Tuning the volume per atom of AlN (wurtzite) by biaxial strain in the (0001) plane

To find the biaxial strain in the (0001) plane at which AlN (wurtzite) has a volume per atom of 10.71 Å³ within 0.03 Å³, runs at several settings are calculated with WC in SIESTA. Calculations are available only at -1.2, 0, +1.2 and +2.4 %.

The first run, at 0 %, gives 10.54 Å³.

So far the value is too low. It is known that stretching a crystal usually gives it more volume, and this points to +2.4 % as the next setting. The calculation there gives 10.88 Å³.

The last two runs, joined by a straight line, point to about +1.2 %. The nearest setting on offer is +1.2 %. It gives 10.71 Å³.

Since the value is now within the tolerance, no further runs are needed. The search took three runs in all.